**Matching a required Debye temperature across crystals that contain fluorine**

We sought to identify which of 14 crystals that contain fluorine has a Debye temperature of 343.87 K, to within 10.00 K, by calculating the Debye temperature of one candidate at a time with PBEsol in VASP 6.6.1. For each candidate the mean atomic mass is already available, and the values are listed below.

| candidate | structure | mean atomic mass (u) |
|---|---|---|
| CsK3F4 | Pm-3m | 41 |
| KPdF3 | cubic perovskite | 41 |
| AuF | I4_1/amd | 108 |
| Na2HF | P4/mmm | 16 |
| Zn2CdBr4F2 | I4/mmm | 67 |
| Cs2SiF6 | Fm-3m | 45 |
| BaLiF3 | cubic perovskite | 40 |
| Cd3PbF8 | Pm-3m | 58 |
| NaLi2F3 | Immm | 16 |
| SrF2 | fluorite | 42 |
| CaSiF6 | Fm-3m | 23 |
| Cs3NaF4 | Pm-3m | 62 |
| NaInF4 | R-3m | 36 |
| AgHF2 | R-3m | 37 |

For crystals that contain fluorine, previous calculations indicate that those with a higher mean atomic mass mostly have a lower Debye temperature, and the next candidate was chosen on this basis.

We began with AgHF2, for which the Debye temperature was calculated to be 116.12 K. With the result below the target, the search moved to Na2HF, whose mean atomic mass is lower at 16 u, and obtained 486.70 K. A straight line through the last two results places the target at a mean atomic mass of about 24 u. Of the remaining candidates, CaSiF6 (23 u) comes closest, and it gave 455.39 K. To lower the value, a candidate with a higher mean atomic mass was selected. NaInF4, with 36 u, gave 343.63 K. As the value lies within the tolerance, this is the crystal sought, found after four runs.